A wanted ionisation energy among films with (11-20) faces

Among 13 films with (11-20) faces, the one with an ionisation energy of 5.464 eV, within 0.100 eV, is sought. The ionisation energy is calculated for one candidate at a time, with r2SCAN in GPAW. Earlier work provides band gap for each candidate, as listed in the following table.

```
candidate         crystal structure    film  band gap (eV)
Pb2TeS(11-20)                  R-3m  10.9 Å          0.417
Al2AsP(11-20)                   R3m   5.9 Å          0.634
Rb2PdC2(11-20)                P-3m1  10.7 Å          1.332
Al4SbAs2P(11-20)               P3m1  10.2 Å          1.410
CsLiS(11-20)               P6_3/mmc   6.4 Å          2.349
MgSiO3(11-20)                   R3c   9.7 Å          4.445
InAgSe2(11-20)                 P3m1   4.3 Å          2.141
AlBN2(11-20)                   P3m1   8.6 Å          3.228
NaCNO(11-20)                    R3m   5.2 Å          5.051
B2PN(11-20)                     R3m   7.2 Å          0.528
InAlSb2(11-20)                 P3m1   6.7 Å          0.770
GaAs(11-20)                wurtzite   8.1 Å          1.769
GaInSb2(11-20)                  R3m   6.8 Å          0.326
```

Earlier results are available for films with (11-20) faces. They show that those with a larger band gap mostly have a higher ionisation energy, and the candidates are chosen accordingly.

1. First, Al4SbAs2P(11-20) is calculated. The result is 5.219 eV.
2. Too low a value is found. Next comes GaAs(11-20), whose band gap is larger, at 1.769 eV. The result is 5.479 eV.

This crystal is accordingly the one looked for, and no further crystals are examined.